## Picking a candidate from crystals that contain oxygen with a given density

The question is which of 10 crystals that contain oxygen has a density of 7.21 g/cm³, within 0.10 g/cm³. The density is calculated with r2SCAN in the unnamed plane-wave code, one candidate at a time. The mean atomic mass of each candidate, known in advance, is listed here.

```
candidate           mean atomic mass (u)
PbO2 (rutile)                      79.73
Mg2ZnO3 (P6_3/mmc)                 27.00
Ge2As2O (Cmc2_1)                   62.22
LiNb2BiO6 (P4/mmm)                 49.77
NaLi3Nb4O12 (C2)                   30.37
Y2CdSiO6 (R-3)                     41.43
LiNbO3 (R3c)                       29.57
BaSnO3 (R-3c)                      60.81
GaInCdO4 (Imma)                    51.56
TiO (P-62m)                        31.93
```

Earlier results for crystals that contain oxygen show that those with a higher mean atomic mass mostly have a higher density. That is a useful guide when choosing the next candidate.

1. For Y2CdSiO6, the first one tried, the density is 5.92 g/cm³.
2. We are below the target, so I chose GaInCdO4, which has a higher mean atomic mass (51.56 u). The calculation gives 6.79 g/cm³.
3. Drawing a straight line through the last two points, the target sits near a mean atomic mass of 56.45 u. The closest remaining crystal is BaSnO3, at 60.81 u, which gives 7.16 g/cm³.

So this crystal is the one, found after three runs.